Calculations in VASP with PBEsol are used here. They should find the share of Ge replaced by C at which Ge (diamond) reaches a linear thermal expansion coefficient at 300 K of 0.90 ×10⁻⁶/K, within 0.20 ×10⁻⁶/K. We may pick from 0, 37.5, 50, 87.5 and 100 %. No other setting can be run.

The first run, at 87.5 %, gives 2.15 ×10⁻⁶/K. The result is too high. One run says nothing about direction. So 100 % is tried. The result is 1.03 ×10⁻⁶/K. It meets the tolerance. In total the search took two runs.